Which of 12 crystals of space group Pmn2_1 that contain silicon has a bulk modulus of 157.1 GPa, give or take 1.0 GPa? To answer this, we calculate the bulk modulus of one candidate after another, using PET-OMat-S in UPET. The table below lists the volume per atom of every candidate, taken from earlier calculations.

| candidate | volume per atom (Å³) |
|---|---|
| PdRuSiGe | 14.91 |
| Hf2GaSi | 17.97 |
| ZrCoSi2 | 14.27 |
| ZrPdSi2 | 15.89 |
| PdPtSi2 | 15.21 |
| Ti2NiPtSi2 | 14.14 |
| PdPtSiGe | 15.99 |
| CoNiSiGe | 12.69 |
| NiPtSi2 | 13.83 |
| ZrTiSi2 | 16.38 |
| ZrVSi2 | 15.45 |
| Rh2SiGe | 14.76 |

For crystals of space group Pmn2_1 that contain silicon, earlier results suggest that a larger volume per atom mostly goes with a lower bulk modulus. This trend helps us decide which candidate to try next.

The calculation for PdRuSiGe, our first candidate, yields 168.2 GPa. Too high. A crystal with a larger volume per atom should bring us closer, so we try PdPtSiGe with 15.99 Å³, which gives 141.9 GPa. A straight line through the last two results puts the target at a volume per atom of about 15.37 Å³. Of the candidates left, ZrVSi2 is closest, at 15.45 Å³. It gives 151.2 GPa. A straight line through the last two results puts the target at a volume per atom of about 15.11 Å³. Nearest remaining: PdPtSi2 (15.21 Å³), which gives 157.5 GPa. With this result the search is over, because this crystal is the one being sought.